I searched for the strain along [110] under uniaxial stress that gives Fe2Co3Cu3 (P-4m2) a transverse strain of 0.674 %, accepting a deviation of 0.070 %. All runs used EAM with LAMMPS 22 Jul 2025. Please keep in mind that only -2, -1, +1 and +2 % can be computed. Intermediate settings are not accessible.

At −1 %, the calculation gives 0.323 %.

At this point the result is too low. It is known that a crystal that is stretched in one direction usually shrinks across it, so the search moves to −2 %. This gives 0.643 %.

The result is within the tolerance, which ends the search after two runs.